This report tracks a search for the biaxial strain in the (100) plane that brings the band gap of SiGe3O8 (P2) to 2.80 eV within 0.02 eV, using WC in SIESTA 5.4.2. Structures come from an earlier relaxation with PBEsol. The available settings are limited to -2.25, -1.5, -0.75 and 0 %.

The first run, at 0 %, gives 2.34 eV. Since the first run, at an extreme setting, came out too low, settings on only one side are left. Next: -0.75 %, giving 2.53 eV. A linear estimate from the last two runs puts the target near -1.82 %. We run at -1.5 %, the closest available setting, and get 2.69 eV. The last two runs, joined by a straight line, point to about -2.02 %. The nearest setting available is -2.25 %, which gives 2.81 eV. The target, 2.80 eV, is met within tolerance. Search complete.